The aim is to find which of 13 point defects in crystals that contain silicon has a substitution energy of 1.61 eV, within 0.10 eV. The substitution energy is calculated for one candidate at a time with PBEsol in VASP 6.6.1.

The change in volume per atom of each candidate is known from earlier calculations and is listed in the table below.

\begin{tabular}{lrrr}
\hline
candidate & crystal structure & defect & change in volume (\%) \\
\hline
CoNiSi4 & R-3m & Au-doped, cell of 24 atoms & 4.10 \\
SnSiO4 & P-42\_1m & Bi-doped, cell of 24 atoms & 3.33 \\
CoSi2 & R-3m & Al-doped, −2.25\% biaxial strain in the (111) plane, cell of 24 atoms & 2.28 \\
Si5GeSn2 & R3m & Al-doped, cell of 32 atoms & 0.59 \\
Hf3Si3N8 & C2 & Ga-doped, cell of 28 atoms & 2.18 \\
SiC & Cm & B-doped, cell of 32 atoms & -2.32 \\
NiSi & P2\_13 & Fe-doped, cell of 32 atoms & -0.76 \\
Si4PbC5 & P3m1 & As-doped, cell of 30 atoms & 4.77 \\
BaSi2 & Pnma & In-doped, cell of 24 atoms & 0.92 \\
Mg2Si & antifluorite & Ag-doped, cell of 48 atoms & -0.52 \\
Pt2Si & Fmmm & Fe-doped, +1.2\% biaxial strain in the (110) plane, cell of 24 atoms & -0.38 \\
ZrBeSi & P6\_3/mmc & Al-doped, cell of 24 atoms & 1.15 \\
HfSiO4 & I4\_1/amd & Cd-doped, cell of 36 atoms & 1.81 \\
\hline
\end{tabular}

For point defects in crystals that contain silicon, earlier results show that a larger change in volume per atom mostly goes with a higher substitution energy, and the choice of candidates followed this trend.

The first candidate is Cd-doped HfSiO4, and its substitution energy comes out as 12.15 eV. The result is above the target, so we choose a crystal with a smaller change in volume per atom, namely B-doped SiC (-2.32 %). It gives 1.65 eV. This is within the tolerance, and the search ended after two runs with this crystal.